Finding the strain along [0001] under uniaxial stress that gives InAs (wurtzite) a target volume per atom

Find the strain along [0001] under uniaxial stress for which the volume per atom of InAs (wurtzite) is 28.11 Å³, to within 0.01 Å³. The volume per atom comes from GFN1-xTB calculations in tblite. The available settings are 0, +1, +2 and +3 %. There are no runs at any other setting.

First run, at +1 %: 28.21 Å³.

The value so far is too high. Since stretching a crystal usually gives it more volume, the next setting to try is 0 %, on the side that this points to. It gives 28.11 Å³.

That is within the tolerance, so the search stops here.